Locating a target net spin moment per atom among crystals of space group Cmmm

The aim was to find which of 10 crystals of space group Cmmm has a net spin moment per atom of 1.6 μB to within 0.1 μB. Candidates were calculated one after another with FLEUR at the WC level. The crystal structures had been relaxed beforehand with PBEsol.

For each candidate, the density of states near the Fermi level obtained in earlier calculations is summarized in the table below.

```
candidate  DOS within 0.2 eV of the Fermi level (states/eV per atom)
MnCo2Pd5                                                        0.94
GdCoNi4                                                         1.19
CoW5                                                            0.90
CoCu3                                                           0.69
MnCo2Pt5                                                        1.03
TaVO4                                                           0.54
MnPt5                                                           1.05
NbVO4                                                           0.54
TaRuO4                                                          0.64
MnCo2Ni5                                                        1.18
```

Earlier results for crystals of space group Cmmm show that those with a higher density of states near the Fermi level mostly have a larger net spin moment per atom. This trend was used to guide the choice of candidates.

A value of 0.7 μB was obtained for the first candidate, MnPt5. This result is too low, so a crystal with a higher density of states near the Fermi level was chosen next: GdCoNi4, whose density of states near the Fermi level is 1.19 states/eV per atom. It gave 1.6 μB. Since this result lies within the tolerance, the search was concluded with this crystal.